## The biaxial strain in the (010) plane at which Si3Ge3N8 (C2) attains a given band gap

The task is to find the biaxial strain in the (010) plane that brings the band gap of Si3Ge3N8 (C2) to 2.83 eV, within 0.02 eV, with PBE calculations in VASP. Calculations are available only at -2.4, -1.2, 0, +1.2 and +2.4 %.

At 0 %, the first run yields 2.74 eV. Since the value is too low and one run leaves the direction open, the next run is at +2.4 %, giving 2.46 eV.

Drawn through the last two runs, a straight line meets the target at about -0.8 %. The next run is at -1.2 %, the nearest setting, and gives 2.84 eV. The search thus ends after three runs, the target of 2.83 eV being met within the tolerance.